This study identifies, by calculation, the strain along [100] under uniaxial stress required for the density of HfSi (Pnma) to equal 10.241 g/cm³ within 0.008 g/cm³. All runs use PBEsol as implemented in VASP 6.6.1. No settings other than -2, -1, 0, +1 and +2 % were included in the calculations.

An initial run at 0 % yields 10.282 g/cm³. The present value is too high. Because stretching a crystal usually lowers its density, the appropriate next setting is +2 %, and this yields 10.198 g/cm³. From a linear estimate through the last two points, the target should lie at roughly +1.0 %. At +1 %, the closest available setting, we obtain 10.240 g/cm³. The result agrees with 10.241 g/cm³ to within the tolerance, so the search ends here, after three runs in total.